Among 11 crystals that contain lead, I searched for one whose formation energy is -0.26 eV/atom to within 0.04 eV/atom. Each candidate was calculated separately with PET-OMat-S in UPET.

The table below gives the mean nearest-neighbour distance of each candidate, taken from earlier calculations.

```
candidate    structure  mean nearest-neighbour distance (Å)
Pb5Se4S           R-3m                                 3.08
Ta4V6SiPb        P-3m1                                 2.62
MnCoPb        P6_3/mmc                                 2.64
Pb2SeS          P4/nmm                                 3.00
Pd5Pb3            Pbam                                 2.79
Hg4PbS5           Imm2                                 2.62
HgPb3Te4         Pm-3m                                 3.24
FePb2           rutile                                 2.61
Zn2Pb      cubic Laves                                 2.99
Pb3Se2S           Immm                                 3.05
Mn2HgPb         P4/mmm                                 2.93
```

Among crystals that contain lead, earlier results indicate that a larger mean nearest-neighbour distance usually comes with a lower formation energy. This tells me which candidate to try.

1. My first calculation was for Zn2Pb. It gave 0.09 eV/atom.
2. Since the value exceeds the target, I took HgPb3Te4, whose mean nearest-neighbour distance is larger at 3.24 Å. The result was -0.29 eV/atom.

With this result inside the tolerance, I have found the crystal, after two runs.